## NaInS2 (R-3m): biaxial strain in the (0001) plane required for a given minimum direct gap

Task: find the biaxial strain in the (0001) plane at which the minimum direct gap of NaInS2 (R-3m) reaches 1.726 eV, within 0.010 eV. Calculations use PBEsol in SIESTA. The search is confined to 0, +1, +2 and +3 %, since runs are possible at these settings only.

The first run, at 0 %, gives 1.956 eV. Setting +1 % was chosen next. The first run, at the end of the available range, had given a value above the target, which leaves only settings on one side. The run with +1 % gives 1.950 eV.

The change was in the right direction but too small, so +2 % is run next and gives 1.928 eV. The last step went the right way but not far enough. The next run, at +3 %, gives 1.729 eV. This is within tolerance of the target, and the search ends.